We search 11 crystals of space group P3m1 that contain selenium for an effective electron mass of 0.079 mₑ, allowing 0.009 mₑ. One candidate at a time is calculated with PBEsol in VASP. The band gap of every candidate is already known from earlier calculations. The table lists these values.

| candidate | band gap (eV) |
|---|---|
| BeCd3Se2S2 | 0.843 |
| Mg2Pb2SeS3 | 1.536 |
| Zn5CdTe5Se | 0.409 |
| Mg5HgTeSe5 | 0.543 |
| Mg3Zn5SeS7 | 1.681 |
| MgCd3Te2Se2 | 0.479 |
| Zn2Be2Te2SeS | 0.996 |
| BeCd2Te2Se | 0.523 |
| Zn2Pb2Te2SeS | 0.520 |
| Cd2PbSe3 | 0.830 |
| Mg6TeSeS4 | 1.108 |

Guide for the search: in earlier results for crystals of space group P3m1 that contain selenium, a larger band gap mostly came with a larger effective electron mass.

For the first candidate, BeCd2Te2Se, the result is 0.100 mₑ. Above the target: the next choice is MgCd3Te2Se2, with a smaller band gap of 0.479 eV, giving 0.082 mₑ. MgCd3Te2Se2 meets the target with 0.082 mₑ.